To determine at which pressure the change in volume per atom of SnAs (rock salt) comes to -4.5 % (within 0.2 %), we performed a series of LDA calculations with ABINIT 10.8.3. Runs can be carried out only at 1, 2, 3 and 4 GPa, with no intermediate settings.

The search starts at 2 GPa with a result of -2.4 %. With the value above the target and only one point available, we added a run at 1 GPa, which yields -1.2 %. The linear estimate based on the last two runs is about 3.8 GPa, and the closest setting that can be used, 4 GPa, gives -4.5 %. This value is within the tolerance, so the search ends after three runs.

All runs described above are summarised below, listed in the sequence in which they were performed.

| pressure (GPa) | change in volume (%) |
|---|---|
| 2 | -2.4 |
| 1 | -1.2 |
| 4 | -4.5 |